### A chosen band gap for PbS (rock salt), reached by varying the biaxial strain in the (001) plane

At which biaxial strain in the (001) plane does the band gap of PbS (rock salt) reach 0.482 eV, within 0.006 eV? Calculations with PBE in GPAW should answer this. Keep in mind that runs are restricted to 0, +1, +2 and +3 %.

We start at +3 % and get 0.559 eV. Too high on the first run, at the edge of the range. Only one direction is left to search. With +2 %, the result is 0.527 eV. Going by a straight line through the last two results, the target should be near +0.6 %. At +1 %, the nearest setting, we get 0.484 eV. Good enough. The search is finished.